The workflow calculates the work function of 11 films that contain tellurium, one at a time. It stops when a result lies within 0.040 eV of 4.733 eV. The calculations use PBEsol in the unnamed plane-wave code. Earlier calculations provide the starting data. The table lists the mean nearest-neighbour distance for each candidate.

```
candidate	crystal structure	film	mean nearest-neighbour distance (Å)
ThSbTe(100)	P4/nmm	10.9 Å	3.1475
Hf5Si2Ge3Te5(100)	–	10 Å, Si at the surface	2.7784
Ge2Pb3Te5(11-20)	–	11 Å, Ge at the surface	3.0190
GeBi2Te2Se2(10-11)	R-3m	7.1 Å	2.7594
Sc9In7Tl2Te18(10-10)	–	11 Å, Tl at the surface	2.8725
SnTeSe(11-20)	P3m1	4.1 Å	2.7426
NbTe2(010)	C2/m	7.2 Å	2.6439
Tl5Bi3Sb2Te10(11-20)	–	11 Å, Sb at the surface	3.0746
Ag4Te3(10-11)	R-3m	7.2 Å	2.6712
PbTe(11-20)	NiAs type	11.2 Å	3.1367
PtSnTe4(110)	Imma	8.5 Å	2.6933
```

Earlier results cover films that contain tellurium. They show that a larger mean nearest-neighbour distance mostly comes with a smaller work function. The workflow uses this to pick candidates. PbTe(11-20) is calculated first. It gives 4.326 eV. The target is higher than this result. The next choice is Ge2Pb3Te5(11-20), whose mean nearest-neighbour distance is smaller, at 3.0190 Å. It gives 4.597 eV. The result lies below the target. The search moves to a smaller mean nearest-neighbour distance. The next candidate is Sc9In7Tl2Te18(10-10), with 2.8725 Å. It yields 3.664 eV. Sc9In7Tl2Te18(10-10) breaks the expected tendency. Its result is further from the target than before. The mean nearest-neighbour distance is therefore not the only factor. Since the value is too low, the next crystal needs a smaller mean nearest-neighbour distance. Ag4Te3(10-11) has a mean nearest-neighbour distance of 2.6712 Å. Its calculated value is 5.064 eV. The last two results define a straight line in mean nearest-neighbour distance. This line meets the target near 2.7188 Å. SnTeSe(11-20) is nearest to that, at 2.7426 Å, and gives 4.744 eV. This is the crystal the search was looking for. It was found after five runs.